### Searching crystals that contain titanium for a chosen minimum direct gap

Among 13 crystals that contain titanium, we look for one with a minimum direct gap of 0.713 eV, within 0.090 eV. We calculate candidates one by one with PBE in VASP.

The table lists the mean nearest-neighbour distance of every candidate, taken from earlier calculations.

| candidate | mean nearest-neighbour distance (Å) |
|---|---|
| LiTi2BiO6 (Pmm2) | 1.9181 |
| ZrTiMn2O6 (R3) | 2.0038 |
| Zr3TiSe2O6 (Pm) | 2.1110 |
| Mg2TiSiO6 (R3) | 1.8719 |
| HfTiSn2O6 (Pmm2) | 2.0119 |
| Ti2AlPt2P (R3m) | 2.5497 |
| NaTiTlF6 (F-43m) | 2.0746 |
| Sc2TiS4Cl2 (I4/mmm) | 2.4282 |
| ZrTiO4 (P2/c) | 1.9641 |
| Ba2HfTiO6 (P4mm) | 2.1588 |
| Zr3TiO8 (Pmm2) | 2.0036 |
| HfTi3O8 (Cmmm) | 1.9758 |
| NaZrTiBiO6 (Cm) | 1.9832 |

Earlier results for crystals that contain titanium show that those with a larger mean nearest-neighbour distance mostly have a smaller minimum direct gap. We use this to guide the choice.

Our first choice, LiTi2BiO6, yields 3.117 eV. That is too high, so we turn to a crystal with a larger mean nearest-neighbour distance: Sc2TiS4Cl2, with 2.4282 Å. It gives 1.151 eV. A straight line through the last two results puts the target at a mean nearest-neighbour distance of about 2.5418 Å. Of the candidates left, Ti2AlPt2P comes nearest (2.5497 Å), and it gives 0.664 eV. So this is the crystal we want. The search takes three runs in total.